## A search among crystals of space group P-6m2 that contain carbon for a prescribed density

The target is a density of 6.6 g/cm³, within 0.2 g/cm³, among 11 crystals of space group P-6m2 that contain carbon. The density is obtained for one candidate at a time from PBEsol calculations in VASP.

For all candidates, the mean atomic mass is available beforehand. The values are as follows.

```
candidate  mean atomic mass (u)
WMo6C7                       60
Na6TeC                       35
TiNbAlC                      45
TaNb4C5                      61
Ti4AlSnC2                    45
Ba2Ag2TeC                   105
AlAg2BC2                     46
ZrMoCS                       58
Li2GaBC2                     20
FeCN2                        24
Nb3CN2                       53
```

Among crystals of space group P-6m2 that contain carbon, a higher mean atomic mass has mostly gone with a higher density in earlier results, and the search makes use of this.

A first calculation for TiNbAlC yields 5.4 g/cm³. The result lies below the target. Moving to a higher mean atomic mass, the next candidate is ZrMoCS, at 58 u, and it gives 7.0 g/cm³. A straight line through the last two results puts the target at a mean atomic mass of about 55 u. Of the remaining candidates, Nb3CN2 comes nearest (53 u), and it gives 8.1 g/cm³. Contrary to expectation from the rule of thumb, the result for Nb3CN2 moved away from the target. The mean atomic mass is thus only a partial guide, and the search goes on. Since the value is too high, a candidate with a lower mean atomic mass follows, namely AlAg2BC2 with 46 u. The calculation gives 6.5 g/cm³. This identifies the crystal sought, after four runs.